To find the strain along [100] under uniaxial stress at which MoAsP (Cmc2_1) has a density of 6.865 g/cm³, within 0.006 g/cm³, a series of PBE calculations was run in VASP. Only the settings 0, +1.2, +2.4 and +3.6 % were available for the runs.

A first calculation at 0 % returns 6.993 g/cm³. At this point the result is too high. It is known that stretching a crystal usually lowers its density. This points the search toward +1.2 %, where the value is 6.950 g/cm³. According to a straight line through the previous two runs, the target lies at about +3.6 %. At +3.6 %, the setting closest to this, the calculation gives 6.866 g/cm³. The result lies within the tolerance, and the search is complete after three runs.